Looking through silicon-doped crystals that contain arsenic for a given substitution energy

We search 13 silicon-doped crystals that contain arsenic for a substitution energy of 1.90 eV, within 0.07 eV, calculating one candidate at a time with PET-MAD-S 1.6 in UPET 0.3.1.

Earlier calculations tell us the change in volume per atom of all the candidates. Let us write them down.

| candidate | crystal structure | defect | change in volume (%) |
|---|---|---|---|
| ZnSnAs2 | I-42d | Si-doped, cell of 32 atoms | −1.96 |
| Al3InSb2AsP | Pmm2 | Si-doped, cell of 32 atoms | −0.01 |
| Al3Ga4As7 | Cm | Si-doped, cell of 28 atoms | −0.41 |
| Al6SbAs4P | P3m1 | Si-doped, cell of 48 atoms | 0.12 |
| Al4GaAs5 | Imm2 | Si-doped, cell of 30 atoms | 0.11 |
| GaIn2Sb2As | P3m1 | Si-doped, cell of 36 atoms | −1.56 |
| Th4AsP3 | Im-3m | Si-doped, cell of 32 atoms | 0.06 |
| Al3Ga3SbAs3P2 | P31m | Si-doped, cell of 36 atoms | −0.41 |
| BeGeAs2 | R3m | Si-doped, cell of 28 atoms | −0.71 |
| Al3Ga2Sb2As3 | R3m | Si-doped, cell of 30 atoms | −0.11 |
| Ga3AlAs4 | Pmm2 | Si-doped, cell of 32 atoms | −0.31 |
| Ga2InAs2P | Imm2 | Si-doped, cell of 30 atoms | 0.52 |
| Ga3AsP2 | Cmc2_1 | Si-doped, cell of 24 atoms | −0.71 |

If we look at earlier results for silicon-doped crystals that contain arsenic, a larger change in volume per atom mostly comes with a higher substitution energy. We choose the next candidate with that in mind.

We begin with Si-doped ZnSnAs2 and get 0.13 eV. Too low. We move to a larger change in volume per atom and take Si-doped Al3Ga2Sb2As3, whose change in volume per atom is −0.11 %. It gives 1.58 eV. We take a linear estimate through the last two results: a change in volume per atom of about 0.30 %. The best match left is Si-doped Al6SbAs4P, at 0.12 %, which gives 2.06 eV. Fitting a straight line to the last two results, we land at a change in volume per atom of roughly 0.04 %. Among those left, Si-doped Th4AsP3 is closest with 0.06 %, and it gives 1.50 eV. That is too low, so we pick a crystal with a larger change in volume per atom: Si-doped Al4GaAs5, at 0.11 %, which gives 1.91 eV. This crystal fits 1.90 eV, and the search ends here after five runs.